A search is made among 10 crystals with the rock-salt structure for a density of 7.94 g/cm³, within 0.20 g/cm³. One candidate at a time is calculated, with PBEsol in the unnamed plane-wave code. The mean atomic mass of each candidate is already known and is listed below.

```json
[
  {"candidate": "YSi", "mean atomic mass (u)": 58.5},
  {"candidate": "SnTe", "mean atomic mass (u)": 123.2},
  {"candidate": "CuO", "mean atomic mass (u)": 39.8},
  {"candidate": "KCl", "mean atomic mass (u)": 37.3},
  {"candidate": "SbN", "mean atomic mass (u)": 67.9},
  {"candidate": "PbSe", "mean atomic mass (u)": 143.1},
  {"candidate": "BN", "mean atomic mass (u)": 12.4},
  {"candidate": "NiSi", "mean atomic mass (u)": 43.4},
  {"candidate": "CaSe", "mean atomic mass (u)": 59.5},
  {"candidate": "LiBr", "mean atomic mass (u)": 43.4}
]
```

Among crystals with the rock-salt structure, a higher mean atomic mass has mostly gone with a higher density in earlier results. The choice is guided by this.

A first calculation, for KCl, gives 2.04 g/cm³.

Too low. Next comes PbSe, whose mean atomic mass is higher (143.1 u). Result: 8.37 g/cm³.

A straight line through the last two points meets the target at a mean atomic mass of about 135.9 u. SnTe is taken as nearest, at 123.2 u, and gives 6.58 g/cm³.

No crystal was found after three runs. A mean atomic mass between 123.2 u and 143.1 u is indicated by the results and by the rule that guided the search. No untried candidate lies in this interval. The nearest value obtained was 8.37 g/cm³, for PbSe.